# Finding the thickness of a film with (100) faces at which LuZrAu4 (C2/m) reaches a target surface energy

Problem: for LuZrAu4 (C2/m), which thickness of a film with (100) faces brings the surface energy to 1.571 J/m² within 0.003 J/m²? Each trial is a PBE calculation in SIESTA 5.4.2. Runs are possible only at 4.4, 8.9, 13.3 and 17.8 Å.

Run 1, at 13.3 Å, gives 1.562 J/m². One run below the target fixes no direction, so a second is made at 8.9 Å, giving 1.549 J/m². That went the wrong way, so the next setting is 17.8 Å, across from the earlier runs. It yields 1.569 J/m². This lies within the tolerance, so the search ends after three runs.